For HfSnO4 (P-42_1m), we search for the share of O replaced by S that gives a lattice parameter c of 7.1529 Å within 0.0600 Å, calculating each setting with PBE in VASP 6.6.1. Keep in mind that calculations are available only at 0, 25, 62.5, 75 and 100 %, so the answer has to be one of these settings.

The calculation at 25 % comes out at 6.5605 Å. This is too low, and one run does not tell us which way to go. A second run at 75 % gives 7.3223 Å. Drawing a straight line through the last two results, we expect the target at about 64 %. The nearest setting we can use is 62.5 %, and it gives 7.1752 Å. That is close enough to the target of 7.1529 Å, and the search ends after three runs.